# Picking from crystals of space group Fm-3m by effective electron mass

Here the task is to find, among 11 crystals of space group Fm-3m, a crystal whose effective electron mass is 0.40 mₑ, with a tolerance of 0.02 mₑ. Each candidate is calculated separately with PBEsol, running VASP.

Here is the band gap of each candidate, as found in earlier calculations.

<table>
<tr><th>candidate</th><th>band gap (eV)</th></tr>
<tr><td>Ba2TaAsO6</td><td>2.192</td></tr>
<tr><td>Li3P</td><td>1.491</td></tr>
<tr><td>Rb2CuSbCl6</td><td>0.552</td></tr>
<tr><td>Li3Sb</td><td>0.715</td></tr>
<tr><td>Ba2LaAsO6</td><td>3.695</td></tr>
<tr><td>Cs2AgAsBr6</td><td>0.562</td></tr>
<tr><td>K2TeCl6</td><td>2.388</td></tr>
<tr><td>Li3As</td><td>1.175</td></tr>
<tr><td>Sr2VInO6</td><td>1.651</td></tr>
<tr><td>Na2ScInF6</td><td>2.408</td></tr>
<tr><td>RbKMg2F6</td><td>7.130</td></tr>
</table>

Among crystals of space group Fm-3m, a larger band gap has mostly gone with a larger effective electron mass in earlier results, so I let that steer the search.

For Li3Sb, the first candidate, I find 0.37 mₑ. Since the value lies below the target, I choose a crystal with a larger band gap. This is Li3P (1.491 eV), which gives 0.45 mₑ. From a linear estimate based on the last two results, the target should lie near a band gap of 1.006 eV. The closest remaining candidate is Li3As (1.175 eV). It gives 0.41 mₑ. This is near enough to 0.40 mₑ, and I take this crystal as the one sought.